The question is which of 9 crystals that contain silicon has a Debye temperature of 754.4 K, within 20.0 K. I calculate the Debye temperature for one candidate at a time with LAK in VASP 6.6.1.

The candidates and their known mean atomic masses:

```
candidate              mean atomic mass (u)
FeSi (CsCl type)                         42
SiC (zinc blende)                        20
TiSiO4 (F-43m)                           23
SiSn (zinc blende)                       73
HfSi2GeO8 (Immm)                         36
FeSi (P2_13)                             42
HfPtSi (half-Heusler)                   134
SiGe (zinc blende)                       50
HfSiC2 (P-4m2)                           58
```

Guide for the search: among crystals that contain silicon, earlier results show that a higher mean atomic mass mostly comes with a lower Debye temperature.

The first candidate is SiGe, which gives 486.3 K. The value is below the target. I move to SiC, whose mean atomic mass is lower (20 u), and obtain 1214.1 K. Since the result exceeds the target, I choose FeSi (CsCl type), with a higher mean atomic mass of 42 u. It yields 654.1 K. Linear estimate from the last two results: the target at a mean atomic mass near 38 u. The closest remaining candidate is HfSi2GeO8, with 36 u, and it yields 744.9 K. The calculation for HfSi2GeO8 gives 744.9 K, which meets the target of 754.4 K. The search is finished after four runs.